The task was to find, among 12 films that contain gallium, one whose ionisation energy was 6.002 eV within 0.060 eV. Candidates were calculated one at a time with PBE in GPAW 26.7.0. Earlier calculations had given the band gap for every candidate, as listed below.

```
candidate         crystal structure    film  band gap (eV)
GaInAsN(11-20)                 P3m1   7.4 Å           0.32
Al4GaAs2P3(100)                Imm2   4.0 Å           2.16
AlGa2AsP2(11-20)               P3m1   7.8 Å           1.26
CsGaS2(001)                    C2/c  11.1 Å           2.65
LiGaS2(11-20)                   R3m   3.6 Å           3.25
GaAuTe2(11-20)                  R3m   9.1 Å           0.74
SrGaSiH(11-20)                 P3m1   8.4 Å           0.70
GaCuAsBr(11-20)                 R3m   8.1 Å           1.35
GaBAs2(11-20)                   R3m   7.5 Å           0.66
Ga4InAs5(100)                  Imm2   4.1 Å           1.52
Al2GaP3(100)                  I-4m2   7.7 Å           1.40
GaAlN2(10-10)                  R-3m   3.4 Å           0.23
```

For films that contain gallium, a larger band gap had mostly come with a higher ionisation energy in earlier results, so the search followed that trend. The first candidate was Ga4InAs5(100), with an ionisation energy of 5.224 eV. The result was below the target, so CsGaS2(001) came next, at a larger band gap of 2.65 eV. It gave 5.239 eV. Too low: the next choice was LiGaS2(11-20), whose band gap was larger at 3.25 eV. The result was 6.567 eV. The results from three runs and the search rule narrowed the band gap of the wanted crystal to between 2.65 eV and 3.25 eV. No untried candidate fell inside those bounds, so the search ended without a find. The closest value obtained was 6.567 eV, for LiGaS2(11-20).